We screen 15 crystals that contain titanium for a bulk modulus of 129 GPa, within 7 GPa, calculating one candidate after another with PET-OMAD-S in UPET 0.3.1. Earlier calculations give the volume per atom of each candidate, listed below.

```
candidate,volume per atom (Å³)
TiPtSi (half-Heusler),16.61
Ti5Ru4W (P4/mmm),14.38
Ti2Al5Mo (Pmm2),15.30
HfTiS4 (Pc),18.48
TiNbC2 (P-6m2),12.49
TiNb2Si6 (C222),14.22
TiNbAlC (P-6m2),13.92
Ti2Nb2MoN5 (Cm),9.92
HfTi2V3N6 (C2/m),9.23
TiCu6Mo (Pmm2),12.42
TiZn3 (Cu3Au type),14.31
Ti2SiGe (Pmmm),14.82
TiAlAg2 (P4mm),16.11
Ti3Au (Cu3Au type),16.20
TiP (rock salt),14.97
```

Earlier results for crystals that contain titanium show that those with a larger volume per atom mostly have a lower bulk modulus, which guides the choice.

1. We start with TiNbAlC, which gives 146 GPa.
2. Too high, so we move to a larger volume per atom: Ti2SiGe, with 14.82 Å³, gives 128 GPa.

This lies within tolerance, so this crystal is the one sought.